Dependence of the density of Al4GaInSb6 (P3m1) on biaxial strain in the (0001) plane

The question addressed here is at which biaxial strain in the (0001) plane the density of Al4GaInSb6 (P3m1) comes to 4.54 g/cm³ within 0.01 g/cm³. Calculations with PBE in VASP provide the answer. Runs can be carried out at -0.8, 0, +0.8 and +1.6 %, and at no other setting.

The first run, at +0.8 %, gives 4.49 g/cm³.

The value obtained so far is too low. Since stretching a crystal usually lowers its density, the next run uses 0 %, which gives 4.54 g/cm³. The run at 0 % gives 4.54 g/cm³, which meets the target of 4.54 g/cm³. The search required two runs.